# A target electron affinity among sheets that contain selenium

The candidates are 10 sheets that contain selenium. The goal is an electron affinity of 5.468 eV, within 0.040 eV. Each candidate is calculated separately with PBE in GPAW.

The following table lists the band gap of each candidate. These values come from earlier calculations.

| candidate | band gap (eV) |
|---|---|
| In8TeSe4S3 | 1.490 |
| SiGeSn2Se6S2 | 0.386 |
| PtSnSe3S | 0.816 |
| BiSb3Te2Se2S2 | 0.945 |
| Hf4SeS7 | 1.118 |
| AlInCdSe4 | 0.406 |
| Zr3PtSeS7 | 0.687 |
| Zr2TiSe3S3 | 0.367 |
| In8Se5S3 | 1.532 |
| Bi6TeSe3S5 | 0.956 |

Earlier results cover sheets that contain selenium. They show that a larger band gap mostly comes with a smaller electron affinity. The workflow uses this to pick candidates. The first candidate is SiGeSn2Se6S2. Its electron affinity comes out as 5.550 eV. The value is too high. Zr3PtSeS7 is calculated next, because its band gap of 0.687 eV is larger. The result is 5.481 eV. Its result matches the target of 5.468 eV within the tolerance. This crystal is the one sought.